A minimum optical phonon frequency of 120.48 cm⁻¹, within 3.00 cm⁻¹, is looked for among 13 crystals that contain silver. Candidates are calculated singly with r2SCAN in the unnamed code. From earlier calculations, the following values of volume per atom are available for the candidates:

| candidate | volume per atom (Å³) |
|---|---|
| Zn2AlAgTe4 (I-42m) | 29.63 |
| SrAgGe3 (I4mm) | 21.96 |
| Cu2AgRh (P4/mmm) | 13.41 |
| Cu2AgSn (P-6m2) | 17.74 |
| InAg2Au (P3m1) | 18.76 |
| Ag2GeTe3 (Cmc2_1) | 31.40 |
| ZnCuAgSiS4 (I-4) | 19.29 |
| Na3Ag2Cl5 (Immm) | 21.70 |
| AgIr2W (P4/mmm) | 15.39 |
| TiZnCuAgS4 (I-4) | 20.22 |
| AlNiAg2 (F-43m) | 14.72 |
| Ta2AgRu (I4/mmm) | 16.29 |
| TlCd2AgSe4 (I-42m) | 29.06 |

Earlier results for crystals that contain silver show that those with a larger volume per atom mostly have a lower minimum optical phonon frequency. This was used to guide the choice of candidates.

The search is started with Zn2AlAgTe4. Its minimum optical phonon frequency is found to be 43.67 cm⁻¹. With the result below the target, Ta2AgRu is calculated next, as its volume per atom of 16.29 Å³ is smaller. This yields 119.29 cm⁻¹. The search is complete at this point. The crystal sought is this one, found after two runs.